Effect of biaxial strain in the (001) plane on the strain normal to the plane of Ti2CS2 (I4/mmm)

Target: a strain normal to the plane of -1.1 % for Ti2CS2 (I4/mmm), within 0.1 %. Setting varied: biaxial strain in the (001) plane. Method: PBE+D3(BJ) in VASP. For this question, the choice is limited to -1, -0.5, +0.5 and +1 %, since those are the only settings at which runs are possible.

Starting at +0.5 %, we obtain -0.6 %.

At this point the result is too high. It is known that a crystal that is stretched in a plane usually gets thinner across it. Following that, the next run uses +1 %, and the value there is -1.1 %.

That meets the target within the tolerance, which ends the search after two runs.